Finding the biaxial strain in the (001) plane that gives Pt2NCl (P-4m2) a target volume per atom

At which biaxial strain in the (001) plane does the volume per atom of Pt2NCl (P-4m2) come to 15.485 Å³, within 0.030 Å³? Calculations with PBE in Quantum ESPRESSO answer the question. Runs exist only at the following settings: -1.6, -0.8, 0, +0.8 and +1.6 %.

The search begins at 0 %, which gives 15.753 Å³. Because the value is too high and stretching a crystal usually gives it more volume, the search chooses -0.8 % next. That run returns 15.625 Å³.

The last two runs, joined by a straight line, point to about -1.68 %. The closest available setting, -1.6 %, gives 15.493 Å³. This value falls within the tolerance of the target, so the search ends here after three runs.